This search asks which biaxial strain in the (11-20) plane gives Al2PN (R3m) a mean nearest-neighbour distance of 2.0386 Å, to within 0.0010 Å. Each step is a PBEsol calculation in VASP. We can compute the crystal only at -1, 0, +1 and +2 %.

The first run, at 0 %, gives 2.0269 Å. The value so far is too low. Since stretching a crystal usually moves its atoms apart, the next run moves to +2 %, which gives 2.0385 Å. That meets the target of 2.0386 Å within the tolerance, so no further runs are needed.